**The formation energy of crystals of four elements: a targeted search**

Aim of this experiment: find, among 13 crystals of four elements, one with a formation energy of -0.3660 eV/atom (tolerance 0.0300 eV/atom). Method: PBE+D3(BJ) in the unnamed plane-wave code, one candidate after the other. We begin from values obtained in earlier calculations. The volume per atom of each candidate is shown below.

```
candidate           volume per atom (Å³)
ReW2MoS8 (Pmm2)                     17.3
Bi2SBr2O (P-4m2)                    23.4
In2Bi2As3Br3 (Cm)                   28.9
WMoSe3S (P3m1)                      19.1
ZnCuSn2O4 (P4/nmm)                  14.6
LiH3Se3C (Pna2_1)                   20.1
TiSnSe2S2 (Pm)                      22.3
Ga2In2TeSe3 (P3m1)                  28.2
Ta3VSeS7 (P3m1)                     18.1
ZnPbTeSe (Pmm2)                     29.2
TaMo3Se2S6 (Pm)                     18.2
GeSnSe3S (Cm)                       23.1
TaW3Se6S2 (P3m1)                    19.5
```

Previous results for crystals of four elements suggest a rule we can use here: a larger volume per atom mostly comes with a higher formation energy. We pick candidates accordingly. The first calculation, for TaW3Se6S2, gives -0.7003 eV/atom. Since we are below the target, we move to a larger volume per atom. Bi2SBr2O, at 23.4 Å³, gives -0.8257 eV/atom. Against expectation, the value for Bi2SBr2O moved away from the target. We keep in mind that the volume per atom is only a rough guide and carry on. We are below the target and go to a larger volume per atom: the calculation for ZnPbTeSe, with a volume per atom of 29.2 Å³, yields -0.2872 eV/atom. Joining the two latest results by a straight line, we expect the target near a volume per atom of 28.4 Å³. We take Ga2In2TeSe3, whose volume per atom of 28.2 Å³ is nearest, and obtain -0.4360 eV/atom. From a linear estimate through the two most recent results, the target should lie at a volume per atom of about 28.7 Å³. The next candidate is In2Bi2As3Br3, with 28.9 Å³, and it gives -0.3771 eV/atom. This crystal is therefore the one we were looking for, and the search ends after five runs.